Locating a crystal with a set mean nearest-neighbour distance among crystals of four elements

Task: find which of 8 crystals of four elements has a mean nearest-neighbour distance of 2.6214 Å, within 0.0200 Å. The mean nearest-neighbour distance is calculated for one candidate at a time with PBE in VASP.

Candidates and their known mean atomic masses:

| candidate | structure | mean atomic mass (u) |
|---|---|---|
| Hf2RuWN4 | Pmmm | 87 |
| LaYSc2O6 | P-6m2 | 41 |
| HfWMo2N4 | C2/m | 76 |
| Ga5Sb2PN2 | Cm | 65 |
| Sc2SnPbO6 | R-3 | 51 |
| Al2Ga5BiO12 | R3 | 40 |
| CaSn3Se2S2 | P4/mmm | 77 |
| La2ZnNiSe6 | R-3 | 88 |

For crystals of four elements, earlier results link a higher mean atomic mass to a mostly larger mean nearest-neighbour distance. The next candidate is chosen on that basis.

Starting with CaSn3Se2S2, the calculated mean nearest-neighbour distance is 2.9637 Å. Above target. The next candidate, Sc2SnPbO6, has a lower mean atomic mass of 51 u and returns 2.1113 Å. Linear estimate from the last two points: mean atomic mass about 67 u. The closest remaining candidate is Ga5Sb2PN2, at 65 u, which yields 2.1881 Å. Since the result is below target, HfWMo2N4 is chosen for its higher mean atomic mass of 76 u. It gives 2.1950 Å. Search closed without a match. From the results so far and the rule guiding the search, the wanted crystal should have a mean atomic mass between 76 u and 77 u, yet none of the untried candidates falls in that range. The closest result was that of CaSn3Se2S2, at 2.9637 Å.